# Setting the longitudinal speed of sound of Al4Ga2Sb3As3 (Pm) through the share of As replaced by P

For Al4Ga2Sb3As3 (Pm), I look for the share of As replaced by P at which the longitudinal speed of sound comes to 4.887 km/s, within 0.020 km/s, using PET-OMat-S in UPET. The available runs cover 0, 33.3, 66.7 and 100 %, with nothing in between.

Starting at 66.7 %, I get a value of 5.016 km/s. The value is too high. With only one run I cannot tell the direction, so I try 100 % next and get 5.153 km/s.

Going by a straight line through the last two points, the target lies at about 35 %. So I take 33.3 %, the nearest setting, which gives 4.887 km/s. It falls within the tolerance, which ends the search after three runs.